## Finding the volume per atom that gives Hf (bcc) a chosen pressure

Let me now determine at which volume per atom the pressure of Hf (bcc) equals -0.3 GPa to within 1.0 GPa. I calculate it with revPBE, running VASP. The runs I have available cover 20.093, 21.007, 21.919, 22.833, 23.523, 23.746, 24.392 and 25.573 Å³ and nothing in between.

The first run, at 25.573 Å³, gives -9.3 GPa.

So far the result is too low, and I know that a smaller volume means a higher pressure. That points me to 22.833 Å³. It gives -0.4 GPa.

That is within the tolerance, so I stop here.